### Selecting one of the crystals that contain barium by its shear modulus

The search covers 8 crystals that contain barium. The goal is a shear modulus within 3.0 GPa of 40.7 GPa, computed with PBEsol in the unnamed plane-wave code for one candidate after another.

The formation energy of every candidate is known from earlier calculations and listed below.

| candidate | formation energy (eV/atom) |
|---|---|
| Ba3In2O6 (I4/mmm) | -2.230 |
| BaGe2PbO6 (P4/mmm) | -1.819 |
| Ba2Sn3O8 (C2/m) | -2.152 |
| BaTiS4 (C2/c) | -1.363 |
| Ba4SrO5 (I4/m) | -2.629 |
| Ba2NbFeO6 (P4/mmm) | -2.594 |
| BaSrHfTiO6 (Pmmm) | -3.307 |
| BaZnPdSb2 (P4/nmm) | -0.707 |

Earlier calculations on crystals that contain barium show formation energies and shear moduli mostly moving in opposite directions: a higher formation energy tends to come with a lower shear modulus. The search relies on this.

We begin with Ba2Sn3O8. Its shear modulus comes out as 35.9 GPa.

The result lies below the target. A crystal with a lower formation energy comes next, Ba3In2O6 (-2.230 eV/atom), and gives 38.4 GPa.

With this result, the crystal fits the target of 40.7 GPa, and no further candidates are needed. The search took two runs.